## Searching crystals of space group P-4m2 for a wanted density

The question is which of 12 crystals of space group P-4m2 has a density of 13.6 g/cm³, to within 0.3 g/cm³. To answer it, we calculate the density candidate by candidate, using r2SCAN in the unnamed code. The mean atomic mass is already known for every candidate. Here it is:

| candidate | mean atomic mass (u) |
|---|---|
| TaAlO4 | 45.3 |
| In3AsP2 | 80.2 |
| ZnSnP2 | 61.5 |
| GaAlN2 | 31.2 |
| GaInAsP | 72.6 |
| Sc2Pd3Ru3C2 | 73.6 |
| LuNbO4 | 55.3 |
| VAl2Mo5 | 73.1 |
| ZrTiNi2Ge2 | 67.0 |
| TiIr2Mo5 | 114.0 |
| SiGe3 | 61.5 |
| Au8Ge3Pb | 166.7 |

Earlier results for crystals of space group P-4m2 show that those with a higher mean atomic mass mostly have a higher density. We use this to guide our choice. We start with Sc2Pd3Ru3C2. Its density comes out as 8.8 g/cm³. To bring the value up, we go to a crystal with a higher mean atomic mass: TiIr2Mo5, at 114.0 u. This gives 12.4 g/cm³. The value is below the target. We move to a higher mean atomic mass and pick Au8Ge3Pb, with 166.7 u, which gives 13.5 g/cm³. We have found our crystal, so the search is finished.